To find an effective hole mass of 0.804 mₑ, within 0.020 mₑ, among 11 crystals that contain magnesium, I ran PBE calculations in VASP for one candidate after another. For each candidate, the minimum direct gap from earlier calculations is as follows.

| candidate | structure | minimum direct gap (eV) |
|---|---|---|
| MgPb4Se2S3 | Cm | 1.077 |
| MgZnCd3Te4Se | C222 | 0.875 |
| Mg3CdHg2Te6 | Pm | 0.423 |
| Mg5TeSe2S2 | I-4m2 | 2.038 |
| Mg2Cd3HgTe6 | Cm | 0.776 |
| Mg3AsP | Cmme | 0.673 |
| Mg3ZnHg2Se6 | P3m1 | 0.448 |
| SrMg2P2 | P-3m1 | 2.171 |
| MgSiP2 | I-42d | 1.372 |
| MgZn3Cd2O6 | R3 | 0.670 |
| MgHfAl2O6 | R32 | 3.760 |

Among crystals that contain magnesium, a larger minimum direct gap has generally gone together with a larger effective hole mass in earlier results. The selection here is guided accordingly.

For the first candidate, MgPb4Se2S3, the effective hole mass comes out as 0.225 mₑ. Since the result is below the target, I chose a crystal with a larger minimum direct gap, namely MgHfAl2O6 (3.760 eV), which gave 0.803 mₑ. This is the crystal in question, and the search ends after two runs.